We search 11 films that contain rhodium for one with a maximum atomic spin moment of 1.78 μB, within 0.08 μB, computing candidates one by one with PBEsol in GPAW 26.7.0. The table below lists the density of states near the Fermi level for each candidate, as known from earlier calculations.

| candidate | crystal structure | film | DOS within 0.2 eV of the Fermi level (states/eV per atom) |
|---|---|---|---|
| MgFeRh2(110) | – | 8 Å, Mg at the surface | 0.76 |
| Mn2Fe3Rh5(110) | – | 10 Å, Mn at the surface | 1.03 |
| Co4Pt2Rh3(001) | – | 12 Å, Pt at the surface | 1.45 |
| MnRh2Sn(110) | Heusler | 4.4 Å | 0.75 |
| FeRh2(110) | – | 8 Å, Fe at the surface | 1.28 |
| NiRh2(110) | – | 8 Å, Ni at the surface | 1.69 |
| Co4Rh(010) | Immm | 5.2 Å | 1.63 |
| MnRh(110) | – | 8 Å, Mn at the surface | 1.04 |
| MnRh2Ge(110) | Heusler | 4.3 Å | 0.64 |
| TiFeRh2(110) | – | 8 Å, Ti at the surface | 1.02 |
| In2Fe3Rh5(110) | – | 10 Å, In at the surface | 0.72 |

For films that contain rhodium, earlier results mostly pair a higher density of states near the Fermi level with a smaller maximum atomic spin moment. Candidates are picked with this in mind.

1. A first run on MgFeRh2(110) yields 2.99 μB.
2. With the result too high, we turn to FeRh2(110), which has a higher density of states near the Fermi level (1.28 states/eV per atom). Result: 2.98 μB.
3. The value lies above the target. Next is NiRh2(110), whose density of states near the Fermi level of 1.69 states/eV per atom is higher, and it gives 0.72 μB.
4. A linear estimate based on the last two results gives a density of states near the Fermi level of about 1.50 states/eV per atom. Of the remaining crystals, Co4Pt2Rh3(001) is closest at 1.45 states/eV per atom, and its result is 1.78 μB.

The search is therefore over: this crystal meets 1.78 μB.